## Screening crystals of space group Immm that contain nitrogen for a target mean nearest-neighbour distance

One candidate at a time, SevenNet-l3i5 calculations in SevenNet give the mean nearest-neighbour distance of 13 crystals of space group Immm that contain nitrogen, until one reaches 2.2605 Å within 0.0100 Å. The table lists the known mean atomic mass of every candidate.

```
candidate,mean atomic mass (u)
Ta2CrN3,75.99
Zr2TiN3,45.39
In3As2N,84.72
Sc3Zr2N3O4,35.28
V2CrN3,32.65
Sc3Hf2N3O4,49.82
Ti2WN3,53.60
Sc2Al2InN5,32.87
Sc3Ti2N3O4,28.05
Sc4InN5,36.47
Zr2Hf3N5,78.80
Y2AlN3,41.14
Zr2HfCN2,66.83
```

The choice is guided by earlier results for crystals of space group Immm that contain nitrogen: where the mean atomic mass is higher, the mean nearest-neighbour distance is mostly larger as well.

The first candidate is In3As2N, with a mean nearest-neighbour distance of 2.5703 Å. This is too high, so a crystal with a lower mean atomic mass is next: Zr2TiN3, at 45.39 u. It gives 2.2169 Å. By a straight line through the two latest results, the target lies near a mean atomic mass of 50.24 u. Sc3Hf2N3O4, at 49.82 u, is nearest and gives 2.0532 Å. The result for Sc3Hf2N3O4 moved away from the target, against the rule of thumb, so the mean atomic mass does not decide alone. The search continues. Since the value falls short of the target, Zr2Hf3N5 follows, with a higher mean atomic mass (78.80 u) and a result of 2.2649 Å. With the target of 2.2605 Å met within tolerance, this crystal ends the search. In total, four runs were made.